This memo sets out a search among 11 crystals that contain caesium for an effective electron mass of 0.331 mₑ within 0.020 mₑ, calculating one candidate at a time with PBEsol in GPAW. Values of band gap from earlier calculations are available for all candidates and are given here.

```
candidate              band gap (eV)
CsRbSe (P4/nmm)                 1.82
CsI (CsCl type)                 3.84
CsRbPtCl6 (F-43m)               1.88
Cs4Au6S5 (P31m)                 2.23
CsKCdSe2 (P-4m2)                0.86
Cs2SnPbCl6 (Fm-3m)              1.08
CsRb2ScF6 (I4/m)                6.05
Cs2LiAgCl4 (P4mm)               2.52
Cs2Pb2Br3Cl3 (Pmmm)             1.42
CsKInAgCl6 (P4_2/mmc)           0.74
CsInSe2 (I4/mcm)                1.72
```

In crystals that contain caesium, earlier calculations show the effective electron mass tending to be larger when the band gap is larger. Candidates are chosen with this in mind.

First candidate: Cs2Pb2Br3Cl3, giving an effective electron mass of 0.194 mₑ.

This is below the target, so a crystal with a larger band gap was chosen next: Cs2LiAgCl4, whose band gap is 2.52 eV. It gives 0.386 mₑ.

The last two results, joined by a straight line, point to a band gap of about 2.20 eV. Cs4Au6S5, with 2.23 eV, is the closest remaining candidate and gives 0.671 mₑ.

Cs4Au6S5 departs from the rule of thumb, its result lying further from the target, so the band gap alone is an imperfect guide. Being too high, this points towards a smaller band gap. The candidate CsInSe2, with a band gap of 1.72 eV, gives 0.224 mₑ.

From the last two results, a linear estimate puts the target at a band gap of roughly 1.84 eV. Among those left, CsRbSe is nearest with 1.82 eV. It yielded 0.321 mₑ.

The result lies within tolerance of the target of 0.331 mₑ, so the search closes with this crystal.